Calculations with PET-OMAD-S, run in UPET 0.3.1, are used to find the biaxial strain in the (001) plane that gives CsPbF3 (cubic perovskite) a mean nearest-neighbour distance of 2.5775 Å within 0.0020 Å. The runs are restricted to the settings -1.5, -0.75, 0, +0.75 and +1.5 %. Intermediate values cannot be computed.

The search begins at 0 %, with a result of 2.6070 Å. As stretching a crystal usually moves its atoms apart, and the present result is too high, the setting -1.5 % lies on the appropriate side. Its run gives 2.5784 Å. This is within the tolerance, and the search ends here.